A target density among crystals that contain zirconium

The aim of this search is to find which of 10 crystals that contain zirconium has a density of 10.82 g/cm³, within 0.20 g/cm³. The density is calculated with LDA in VASP 6.6.1 for one candidate at a time.

The following table gives the mean atomic mass of each candidate, which is known beforehand.

\begin{tabular}{lr}
\hline
candidate & mean atomic mass (u) \\
\hline
ZrTiSi2 (Pmmn) & 49 \\
Zr2HfSe6 (Immm) & 93 \\
ZrPtGe2 (Pmma) & 108 \\
BaSrZr2O6 (Fm-3m) & 50 \\
SrZr2PbO6 (P4/mmm) & 57 \\
Zr2HfS6 (Immm) & 61 \\
ZrPt3 (Cu3Au type) & 169 \\
Zr3Si5C8 (P-4) & 32 \\
ZrTeSe (P3m1) & 99 \\
ZrMoS4 (P-6m2) & 53 \\
\hline
\end{tabular}

Earlier results for crystals that contain zirconium indicate that a higher mean atomic mass mostly goes together with a higher density. The choice of candidates was based on this.

Starting with ZrPt3, the calculated density is 17.83 g/cm³. Since the result lies above the target, the next candidate should have a lower mean atomic mass. This is ZrTeSe, with 99 u, and its calculation gives 6.41 g/cm³. As this is below the target, the next candidate is ZrPtGe2, whose mean atomic mass of 108 u is higher. Its calculation yields 10.69 g/cm³. This crystal therefore meets the target of 10.82 g/cm³, and no further candidates need to be examined.